Which of the crystals that contain scandium has the mean nearest-neighbour distance we need

To find a crystal with a mean nearest-neighbour distance of 2.483 Å (within 0.030 Å) among 12 crystals that contain scandium, I ran PBEsol calculations in SIESTA 5.4.2, one candidate after another. For guidance, the table below gives the known mean atomic mass of each candidate.

```
candidate              mean atomic mass (u)
Sc2Ge2O7 (C2/m)                        31.6
YSc3InN5 (Cm)                          40.9
LaSc (P4/mmm)                          91.9
ScCdPS (R3m)                           55.1
ScAlGa2O6 (R3)                         30.7
La2ScAlO6 (R-3)                        44.6
ScF3 (ReO3 type)                       25.5
ScRh3B (Pm-3m)                         72.9
Sc2AlN3 (Immm)                         26.5
ScGa2Mo (Pmm2)                         70.1
ScPtSb (half-Heusler)                 120.6
ScAgO2 (P6_3/mmc)                      46.2
```

Past results for crystals that contain scandium show the mean atomic mass and mean nearest-neighbour distance rising together for the most part, with a higher mean atomic mass generally meaning a larger mean nearest-neighbour distance. That shaped the order of the search.

1. First up was Sc2Ge2O7, at 1.826 Å.
2. That is too low, so the next candidate had a higher mean atomic mass: ScGa2Mo, at 70.1 u. It gave 2.771 Å.
3. A straight line through the last two results puts the target at a mean atomic mass of about 58.4 u. Of those left, ScCdPS comes nearest with 55.1 u, and it gave 2.478 Å.

So this is the crystal in question, and the search ended after three runs.